**Finding the biaxial strain in the (0001) plane that gives Si6GeSn5 (P3m1) the mean nearest-neighbour distance we want**

At what biaxial strain in the (0001) plane does the mean nearest-neighbour distance of Si6GeSn5 (P3m1) reach 2.474 Å, to within 0.001 Å? In this example we answer that question with PET-OMat-S+D3(BJ) calculations in UPET 0.3.1. You cannot pick any setting you like, though. A run can be carried out at -3, -2, -1 and 0 % only.

We begin at 0 %, which gives 2.485 Å.

With the value currently too high, we can use the fact that stretching a crystal usually moves its atoms apart. This points us to -1 %, which gives 2.474 Å. The result is close enough to the target value of 2.474 Å, so no further runs are needed.